At which thickness of a film with (110) faces does the mean nearest-neighbour distance of CdGeAs2 (I-42d) reach 2.4605 Å, within 0.0030 Å? This is answered with PBEsol calculations in the unnamed plane-wave code. The available settings are limited to 4.2, 8.4, 12.6 and 16.8 Å.

Starting at 16.8 Å, the calculation gives 2.4727 Å.

Run one sat at the edge of the available settings and came out too high. With one side left to search, 12.6 Å is next. Result: 2.4695 Å.

Right direction, too short a step. The next run, at 8.4 Å, gives 2.4597 Å.

This meets the target of 2.4605 Å within tolerance, so no further runs are needed.